# The change in volume per atom of Zn2CdHgS4 (P3m1) as a function of pressure: locating a target value

We look for the pressure that brings the change in volume per atom of Zn2CdHgS4 (P3m1) to −8.10 %, allowing a tolerance of 0.30 %. The calculations use MACE-MPA-0 in MACE 0.3.16. Since calculations could be done at 2, 4, 6 and 8 GPa only, the question must be answered among these values.

Starting at 8 GPa, we find −10.11 %.

Starting from the end of the range gave a value that was too low. That leaves settings on one side only. With 4 GPa the result is −5.81 %.

From a straight line through the two latest points, the target should lie at roughly 6.1 GPa. A run at 6 GPa, the nearest setting to this, yields −8.10 %.

We have thus reached −8.10 % within the tolerance, and the search finishes here.